Search over biaxial strain in its plane for the band gap of PtS2 (single layer)

At which biaxial strain in its plane does the band gap of PtS2 (single layer) reach 1.75 eV, within 0.01 eV? Calculations with PBE in CP2K answer this. Values are available at 0, +1, +2 and +4 %. Other settings have no entries.

We start at 0 %. This gives 1.79 eV. The first result, from an end setting, was too high. Settings on one side are all that is left. We try +1 % next. The result is 1.75 eV. That is within the tolerance. In total the search took two runs.